Our goal is a crystal with a band gap of 2.698 eV, within 0.200 eV, among 13 crystals that contain oxygen. With MS2 in GPAW, we calculate one candidate at a time until we find one. The crystal structures used here had been relaxed beforehand with PBEsol. The following table shows the known mean atomic mass of all candidates.

| candidate | mean atomic mass (u) |
|---|---|
| MgZnGe2O4 (Pm) | 37.37 |
| Ga2PbO4 (Ama2) | 58.66 |
| SnPbO3 (P4mm) | 74.78 |
| SrRuO3 (cubic perovskite) | 47.34 |
| TaWO4 (P-42_1m) | 71.46 |
| SnSiO4 (I4_1/amd) | 35.13 |
| HfSiO4 (F-43m) | 45.10 |
| ZrSi2O6 (C222) | 27.04 |
| Ga2CuO4 (spinel) | 38.14 |
| Sc2AlGaO6 (R3) | 28.26 |
| TiGeSn2O8 (P-1) | 40.49 |
| ZrTiO4 (Pnc2) | 33.85 |
| PbGeO3 (cubic perovskite) | 65.57 |

The choice of candidates is guided by earlier results for crystals that contain oxygen, in which a higher mean atomic mass mostly comes with a smaller band gap.

The calculation for SrRuO3, our first candidate, yields 0.000 eV.

That falls short of the target, so we move to ZrSi2O6, which has a lower mean atomic mass of 27.04 u. The calculation gives 5.372 eV.

A straight line through the last two results puts the target at a mean atomic mass of about 37.14 u. Of the candidates left, MgZnGe2O4 is closest, at 37.37 u. It gives 1.953 eV.

A straight line through the last two results puts the target at a mean atomic mass of about 35.12 u. Nearest remaining: SnSiO4 (35.13 u), which gives 2.760 eV.

This crystal is therefore the one we were looking for, and the search ends here.